The question is at which biaxial strain in the (0001) plane the volume per atom of Si (P6_3/mmc) reaches 21.163 Å³, within 0.050 Å³. Calculations with PW91 in SIESTA answer it. Calculations are available only at 0, +1, +2 and +3 %, so the answer must be chosen from these settings.

Starting at 0 % gives 20.839 Å³. Because stretching a crystal usually gives it more volume, a value that is too low calls for a move to +1 %. That setting gives 21.191 Å³. With this result inside the tolerance, the search stops.